## Strain along [100] under uniaxial stress required for a target mean nearest-neighbour distance in Al2NiRu (Cmmm)

The question addressed is at which strain along [100] under uniaxial stress the mean nearest-neighbour distance of Al2NiRu (Cmmm) comes to 2.5154 Å, within 0.0005 Å. It is answered with PET-MAD-S 1.6 calculations in UPET. Only the settings 0, +1, +2 and +3 % are available for runs.

At 0 %, a value of 2.5091 Å is obtained in the first run. Because stretching a crystal usually moves its atoms apart, and the value so far is too low, the search was moved to +1 %. A value of 2.5123 Å was found.

By linear estimate, the target should be reached at about +2.0 %. The next run is therefore made at +2 %, which gives 2.5156 Å. This lies within the tolerance of the target, and the search is stopped here.